### A search by maximum zone-centre phonon frequency without LO shift among crystals that contain gallium

Calculations with PBEsol in VASP, one candidate at a time, should find which of 10 crystals that contain gallium has a maximum zone-centre phonon frequency without LO shift of 561 cm⁻¹ within 9 cm⁻¹. For each candidate, the mean nearest-neighbour distance is already known from earlier calculations:

\begin{tabular}{lrr}
\hline
candidate & structure & mean nearest-neighbour distance (Å) \\
\hline
GaIn3SbAs3 & Pmm2 & 2.58 \\
Sc2GaInS6 & Cm & 2.39 \\
Al2Ga3As2P3 & R3m & 2.38 \\
Ga4SbAs2P & R3m & 2.44 \\
Ga2PN & Pmn2\_1 & 2.05 \\
Ga4InAs2P3 & Cm & 2.39 \\
Li2GaInO4 & P2/m & 2.09 \\
AlGa3AsP3 & P3m1 & 2.37 \\
Al4GaAs3P2 & I-4m2 & 2.41 \\
Al3GaO6 & R-3 & 1.87 \\
\hline
\end{tabular}

To choose among the candidates, the search uses what earlier results show for crystals that contain gallium, namely that a larger mean nearest-neighbour distance mostly comes with a lower maximum zone-centre phonon frequency without LO shift.

The search starts with Sc2GaInS6, whose maximum zone-centre phonon frequency without LO shift comes out as 404 cm⁻¹.

The result lies below the target. We therefore turn to Li2GaInO4, whose mean nearest-neighbour distance of 2.09 Å is smaller, and obtain 551 cm⁻¹.

Joining the last two results by a straight line, we expect the target at a mean nearest-neighbour distance of about 2.07 Å. Ga2PN, at 2.05 Å, lies nearest and gives 566 cm⁻¹.

With this result, the search has found the crystal it needs.